WC calculations in FLEUR MaX-R8.1, one candidate at a time, are used to find which of 10 crystals of space group Cm has a band gap of 1.67 eV to within 0.07 eV. Geometry relaxation was done separately, with PBE. The table lists the mean atomic mass, known beforehand, for each candidate.

```
candidate	mean atomic mass (u)
YScGa4N6	41.4
MgZn2Cd3O6	49.0
Si4GeSn3	67.6
Ta2NbN3	82.8
Si7GeSn2	50.7
Sc2AlGaIn2N6	41.7
TaW2Si5Ge	84.6
NbW2Si5Ge	74.8
VW2Si5Ge	70.2
Ga3InO6	42.0
```

Earlier results for crystals of space group Cm show that those with a higher mean atomic mass mostly have a smaller band gap. This guides the choice of the next candidate.

Run 1, Si4GeSn3: 0.00 eV.

Too low. YScGa4N6, whose mean atomic mass is 41.4 u, is lower in mean atomic mass and gives 2.46 eV.

Linear estimate: target near mean atomic mass 49.8 u. MgZn2Cd3O6, at 49.0 u, is closest among those left and gives 0.27 eV.

A linear estimate puts the target at a mean atomic mass of about 44.1 u. Ga3InO6 comes nearest with 42.0 u and yields 1.24 eV.

To bring the value up, Sc2AlGaIn2N6 is chosen for its lower mean atomic mass (41.7 u). Result: 1.64 eV.

This crystal is the one that was looked for, and the search ends.